Pressure needed for a chosen volume per atom in CoNi6PtSi8 (Pm)

Which pressure brings the volume per atom of CoNi6PtSi8 (Pm) to 12.00 Å³? We accept results within 0.03 Å³. Each run is done with the unnamed code at the PBEsol level. Runs can be done at 0, 2.5, 5 and 10 GPa and nowhere else. Any answer has to come from one of these settings.

We start at 0 GPa. The result is 12.16 Å³. The search stands at a value that is too high. It is known that pressure lowers the volume per atom. Following that, the next setting is 2.5 GPa. It gives 12.00 Å³. This value is close enough to the target of 12.00 Å³. The search took two runs.